This search looks for the pressure that gives Co3Pd2PtO6 (C2/m) a density of 9.05 g/cm³, with a tolerance of 0.02 g/cm³. All runs use PBE in VASP. The available settings are limited to 0, 2.5, 5 and 10 GPa.

At 0 GPa, the first result is 8.94 g/cm³. It is known that pressure raises the density. The value so far being too low, 5 GPa was chosen next and gave 9.15 g/cm³.

By a straight line through the two latest values, the target lies at about 2.6 GPa. At 2.5 GPa, the nearest setting, the result is 9.05 g/cm³. This lies within the tolerance of the target, so the search ends.